The target is a minimum direct gap of 2.55 eV, with a tolerance of 0.09 eV. There are 14 crystals that contain molybdenum to choose from. Each minimum direct gap comes from an SCAN calculation in VASP 6.6.1. The crystal structures were relaxed with PBEsol before these calculations. The table below gives the known mean atomic mass of every candidate.

```
candidate	mean atomic mass (u)
W3MoO12 (I4mm)	52.5
Na2HfMoO6 (R3)	41.6
Na2MoSnO6 (R-3)	35.7
W3MoO12 (Pmm2)	52.5
Mg2CrMoO8 (Amm2)	27.0
CrW2MoO12 (Imm2)	44.2
MoTe3O12 (Im-3m)	41.9
KMoS2 (P-1)	49.8
MoTe2O9 (P-3m1)	41.3
WMo2Si6 (C222)	60.5
WMoO6 (P2_1)	47.0
Sr2CaMoO6 (Fm-3m)	40.7
Na2ZrMoO6 (R3)	32.9
Sr2MoPbO6 (Fm-3m)	57.4
```

Earlier results for crystals that contain molybdenum show a trend. Those with a higher mean atomic mass mostly have a smaller minimum direct gap. This trend guides the choice of candidates. The first crystal tried is Na2MoSnO6, with a minimum direct gap of 2.81 eV. The value exceeds the target. The search moves to a higher mean atomic mass. Sr2CaMoO6 has 40.7 u and gives 2.54 eV. The result is within the tolerance of the target. This crystal is the answer, found after two runs.